Which of the 14 crystals of space group P3m1 that contain carbon reaches a density of states near the Fermi level of 0.19 states/eV per atom, within 0.01 states/eV per atom, follows from calculations with rev-vdW-DF2 in VASP 6.6.1, run for one candidate at a time.

Earlier calculations give the mean nearest-neighbour distance of each candidate, as the following table lists.

```
candidate,mean nearest-neighbour distance (Å)
ZrSi4Ge2C3,2.107
Si2Ge3C3,1.905
Mo3Sn2Pb2C3,2.328
SiGe3C2,2.027
Si2GeC,2.049
Si2Ge2SnC,2.242
TaSiC2,1.967
Nb2Mo2As3C,2.458
SiPb3C2,2.264
Hf2Ge2SnC,2.425
GeAs2CS5,2.395
GePb5C4,2.359
GePbCS,2.164
SiSn3C2,2.184
```

For crystals of space group P3m1 that contain carbon, earlier results link a larger mean nearest-neighbour distance to a higher density of states near the Fermi level in most cases. The choice of the next candidate follows this trend.

The search starts with TaSiC2, whose density of states near the Fermi level comes out at 0.29 states/eV per atom. That is too high, so the next candidate has a smaller mean nearest-neighbour distance: Si2Ge3C3, with a mean nearest-neighbour distance of 1.905 Å. It gives 0.19 states/eV per atom. This crystal is the one the search looks for, so the search stops here.